# Identifying a crystal with a target effective hole mass among crystals that contain tellurium

Which of 10 crystals that contain tellurium has an effective hole mass of 1.31 mₑ, within 0.05 mₑ? We calculated the effective hole mass with PBEsol in SIESTA, one candidate at a time. Prior to these calculations, the geometries were relaxed with PBE.

The following table gives the minimum direct gap of the candidates, taken from earlier calculations.

| candidate | structure | minimum direct gap (eV) |
|---|---|---|
| MgZn4Te4Se | Imm2 | 1.246 |
| LiMn2InTe4 | I-42m | 1.527 |
| Mn2InCuTe4 | I-42m | 0.938 |
| Al2Cu2TeSe3 | C2 | 0.926 |
| In2TeS | Pmn2_1 | 1.145 |
| NaMn2InTe4 | I-42m | 1.507 |
| Ca4TeCI2 | C2/m | 1.110 |
| SrAl4PbTe8 | P422 | 1.696 |
| ZnCdTe2 | Pmm2 | 0.751 |
| ZnCd4Te5 | Imm2 | 0.614 |

Earlier results establish a tendency within crystals that contain tellurium: those with a larger minimum direct gap mostly have a larger effective hole mass. The candidates were chosen with this in mind.

The first candidate, Al2Cu2TeSe3, gives an effective hole mass of 0.30 mₑ.

As the result falls short of the target, we turned to a crystal with a larger minimum direct gap, namely LiMn2InTe4 (1.527 eV), which yields 1.28 mₑ.

With the tolerance met, this crystal is identified as the one sought.